The target is a shortest interatomic distance of 2.748 Å for W (bcc), with an accepted deviation of 0.002 Å. The required pressure is found from a series of PBE calculations in the unnamed plane-wave code. The available settings are limited to -2, -1, 0, 0.9, 4.5, 15 and 22.5 GPa, and no runs are possible at other values.

Starting at 0 GPa, the first result is 2.757 Å. So far the result is too high. It is known that pressure usually brings the atoms closer together. The search is therefore moved to 15 GPa, and 2.716 Å is obtained.

From a linear estimate based on the last two results, the target is expected near 3.29 GPa. The closest setting that can be used is 4.5 GPa, where 2.744 Å is obtained. Since the results at 0 GPa and 4.5 GPa bracket the target, a run at 0.9 GPa is carried out next and yields 2.754 Å. The search ends without a match. Between 0.9 GPa and 4.5 GPa, which are neighbours among the available settings, the target of 2.748 Å is crossed, yet both results fall outside the tolerance. 4.5 GPa comes closest, giving 2.744 Å. Linear interpolation places the target at about 3.06 GPa.